The aim of this part of the work was to locate the biaxial strain in the (0001) plane for which the strain normal to the plane of Mg2Zn3Cd2O7 (R3m) equals 1.8 % within a tolerance of 0.2 %. The calculations were carried out with SevenNet-0 in SevenNet 0.13.0. Since runs are possible only at -2.4, -1.2, +1.2 and +2.4 %, the answer is restricted to these values.

We began at +2.4 %, where the calculation yields -1.8 %.
It is known that a crystal that is stretched in a plane usually gets thinner across it. As the current result was too low, this pointed to -1.2 % as the next setting, and the run there gave 0.9 %.
From a linear estimate through the previous two runs, the target should lie at about -2.4 %. The closest setting that can be used is -2.4 %, and it gives 1.8 %.
This is close enough to the target of 1.8 % to fall within the tolerance, which ended the search.